# The share of Zn replaced by Mg at which Zn6Al3GaO12 (Cm) reaches a chosen band gap

The question is which share of Zn replaced by Mg gives Zn6Al3GaO12 (Cm) a band gap of 1.475 eV, to within 0.090 eV, and it is answered by PBE calculations in the unnamed plane-wave code. Here the available settings are 0, 16.7, 50, 83.3 and 100 %, and results exist for no others.

At 83.3 %, the first run gives a value of 2.827 eV. Since the result is too high and a single point gives no direction, a second run at 100 % is needed. It yields 3.270 eV.

On a straight line through the last two points, the target lies at about 32 %. The closest setting we can use is 16.7 %, and there the result is 1.750 eV. Drawing a straight line through the last two results, we expect the target near 2 %. We therefore run at 0 %, the closest available setting, and obtain 1.475 eV. With this result inside the tolerance, the search is finished.